Among 11 crystals of space group P6_3mc, the search looks for one with an elastic constant C13 of 127.9 GPa, within 3.0 GPa. Each candidate is calculated separately with PBEsol in VASP. The following table lists the mean nearest-neighbour distance for each candidate, taken from earlier calculations.

```
candidate  mean nearest-neighbour distance (Å)
AlIn2N3                                 2.0173
Ga4SbN3                                 2.0625
LiCdSb                                  2.8774
CdHgS2                                  2.5345
RbSnAs                                  2.9471
ZnHgS2                                  2.3780
Zn2CdTe3                                2.6596
KSnP                                    2.8096
HfSiC2                                  1.9448
CaAlAsO                                 2.0784
KSnSb                                   3.1073
```

In crystals of space group P6_3mc, the elastic constant C13 is mostly lower when the mean nearest-neighbour distance is larger, as earlier results show. The search uses this trend to pick candidates.

The first run, for AlIn2N3, yields an elastic constant C13 of 96.6 GPa.

The result is too low, so the next candidate has a smaller mean nearest-neighbour distance: HfSiC2, with 1.9448 Å. It gives 127.7 GPa.

This crystal is the one that was looked for, and the search ends after two runs.